### Finding a crystal with a set substitution energy among point defects in crystals that contain silicon

We have 10 point defects in crystals that contain silicon and want one with a substitution energy of 1.757 eV, allowing 0.080 eV. Calculations with PET-OMAD-S in UPET are made for one candidate at a time.

Earlier calculations have already provided the change in volume per atom for all candidates. They are collected in the following table.

| candidate | crystal structure | defect | change in volume (%) |
|---|---|---|---|
| SiB3 | Imma | S-doped, cell of 32 atoms | 0.74 |
| SiC | R3m | P-doped, cell of 40 atoms | 3.01 |
| SiGe5 | R3 | Ga-doped, cell of 24 atoms | 0.62 |
| Si5Ge3C2 | R3m | Al-doped, cell of 30 atoms | −0.11 |
| W4Si5Ge3 | Cm | Mo-doped, cell of 36 atoms | −0.07 |
| HfSiC2 | P6_3mc | Ga-doped, +0.8% biaxial strain in the (0001) plane, cell of 32 atoms | 0.24 |
| Si3Ge3N8 | R-3m | Sb-doped, cell of 28 atoms | 4.40 |
| W5Si6Ge4 | Cm | Sb-doped, cell of 30 atoms | 1.66 |
| SiSn | R3m | In-doped, cell of 30 atoms | 1.61 |
| ZnCu2SiSe4 | I-4 | Al-doped, cell of 32 atoms | 0.38 |

Among point defects in crystals that contain silicon, a larger change in volume per atom has mostly gone together with a higher substitution energy in earlier results, and this guides our choice. Starting with Ga-doped SiGe5, we obtain 0.033 eV. Since we are below the target, we choose a crystal with a larger change in volume per atom. Sb-doped W5Si6Ge4, at 1.66 %, gives 1.530 eV. This is too low, so we turn to a crystal with a larger change in volume per atom: P-doped SiC, whose change in volume per atom is 3.01 %. It gives 1.595 eV. Too low, then, and so the next candidate should have a larger change in volume per atom. We take Sb-doped Si3Ge3N8 (4.40 %) and find 5.250 eV. With four runs completed, the search has found nothing, and it is worth seeing why it stops. The rule guiding the search, applied to the results so far, calls for a change in volume per atom between 3.01 % and 4.40 % when aiming at 1.757 eV. No untried candidate falls between those values. The closest we came was 1.595 eV, for P-doped SiC.